It was to be determined which of 11 crystals of space group Pmm2 has a maximum zone-centre phonon frequency without LO shift of 277.2 cm⁻¹ within 20.0 cm⁻¹. Candidates were calculated one after the other using SevenNet at the SevenNet-l3i5 level.

For each candidate, the mean nearest-neighbour distance was determined in earlier calculations. These values are listed in the following table.

| candidate | mean nearest-neighbour distance (Å) |
|---|---|
| LaTaPb2O6 | 2.10 |
| SrHfTiPbO6 | 2.08 |
| Cu5AuSn2 | 2.67 |
| LiAlSn2O6 | 1.97 |
| Sn8Te3Se3S2 | 2.88 |
| ZrNb2Pb3O9 | 2.18 |
| SrHfTiSnO6 | 2.05 |
| TaNb3As2P2 | 2.59 |
| Ni3CuAg2Sn2 | 2.65 |
| Al4NiRh2Ir | 2.56 |
| Cu3Pd3Sn2 | 2.70 |

For crystals of space group Pmm2, it was found earlier that the maximum zone-centre phonon frequency without LO shift is mostly lower where the mean nearest-neighbour distance is larger. This trend is used in selecting candidates. The calculations began with LiAlSn2O6, whose maximum zone-centre phonon frequency without LO shift came out as 892.5 cm⁻¹. The value exceeds the target. Accordingly, Cu5AuSn2, whose mean nearest-neighbour distance is larger at 2.67 Å, was calculated next and yielded 198.2 cm⁻¹. A linear estimate from the last two results placed the target at a mean nearest-neighbour distance of about 2.59 Å. The nearest candidate left was TaNb3As2P2 (2.59 Å), which gave 340.5 cm⁻¹. Drawing a straight line through the previous two results pointed to a mean nearest-neighbour distance of about 2.63 Å. Among those left, Ni3CuAg2Sn2 (2.65 Å) was closest. Its result was 216.3 cm⁻¹. The search was ended without a match. From the results obtained so far and the rule by which the search was guided, the mean nearest-neighbour distance of the wanted crystal is expected to lie between 2.59 Å and 2.65 Å, but none of the untried candidates falls in that interval. The closest result was obtained for Ni3CuAg2Sn2, with 216.3 cm⁻¹.